The task is to find which of 15 crystals that contain palladium has a density of 18.135 g/cm³, to within 0.300 g/cm³. We work through the candidates one by one. The calculations use PBEsol in the unnamed code. Below is the known mean atomic mass for each candidate.

```
candidate    structure  mean atomic mass (u)
TiPdSi          P4/nmm                    61
InPd3           I4/mmm                   109
AuPdSb          P4/nmm                   142
Zr3Al3PdRh2      P-62m                    74
PdPt5Si5Ge        Pmm2                   108
NiPd2PtGe4          Pm                    95
Pd4Pt2Si3         Amm2                   100
Pd3Si2           P-3m1                    75
Pd4B3             C2/c                    65
Ni3Pd            Fm-3m                    71
Pd4Pt             R-3m                   124
In4CoPd         P4/mmm                   104
Au2PdPt          P-6m2                   174
NbPdSi           P-62m                    76
CoPd3Si8         Pm-3m                    50
```

Earlier results for crystals that contain palladium show a trend. Those with a higher mean atomic mass mostly have a higher density. I used this to choose the next candidate.

First we calculate AuPdSb. It gives 11.447 g/cm³.

The result is below the target. The next candidate should have a higher mean atomic mass. We choose Au2PdPt, at 174 u. It gives 18.166 g/cm³.

This is within the tolerance. So this crystal is the one, found after two runs.